Screening of films that contain cobalt for a target maximum atomic spin moment

Which of 13 films that contain cobalt has a maximum atomic spin moment of 1.882 μB, within 0.100 μB, is examined here with PW91 in SIESTA, the maximum atomic spin moment being calculated for one candidate at a time. The calculations were carried out on structures that had already been relaxed with PBEsol.

As a starting point, the density of states near the Fermi level of each candidate, as determined in earlier calculations, is shown below.

```
candidate           crystal structure                     film  DOS within 0.2 eV of the Fermi level (states/eV per atom)
FeCo2(0001)                         –  12 Å, Co at the surface                                                       1.19
Fe2CoRh(110)                   P4/mmm                    4.1 Å                                                       0.69
CoCuAg2(010)                     C2/m                    5.4 Å                                                       0.93
KMnCoAs2(100)                   I-4m2                    3.8 Å                                                       0.49
InCo3Ni3Pd2(11-20)                  –   8 Å, In at the surface                                                       1.22
TiGaCo2(110)                        –   8 Å, Ga at the surface                                                       0.81
BaCo2As2(101)                  I4/mmm                    3.7 Å                                                       1.02
MnCoNi2B2(110)                   Fmm2                    7.2 Å                                                       0.72
TiMnCo2(110)                        –   8 Å, Mn at the surface                                                       0.78
CoNiPt2(110)                     Pmmm                    4.3 Å                                                       1.50
Co6Pd(100)                       C2/m                   11.7 Å                                                       1.15
CoNiPd(11-20)                       –   8 Å, Pd at the surface                                                       1.16
InFeCo2(110)                  Heusler                    8.3 Å                                                       0.91
```

Earlier results indicate that, within films that contain cobalt, the maximum atomic spin moment mostly falls as the density of states near the Fermi level rises: those with a higher density of states near the Fermi level have a smaller maximum atomic spin moment. The search was directed on this basis.

1. The first crystal examined is Co6Pd(100), and its maximum atomic spin moment is 2.028 μB.
2. The value is too high, and FeCo2(0001), having a higher density of states near the Fermi level of 1.19 states/eV per atom, is therefore examined. It gives 2.479 μB.
3. Contrary to expectation, the calculation of FeCo2(0001) moves the result away from the target. The density of states near the Fermi level is thus not all that counts, and the search is continued. To lower the result, a crystal with a higher density of states near the Fermi level is selected: InCo3Ni3Pd2(11-20) (1.22 states/eV per atom). Its calculation yields 1.900 μB.

This crystal meets the target within the tolerance and is thus the one being looked for.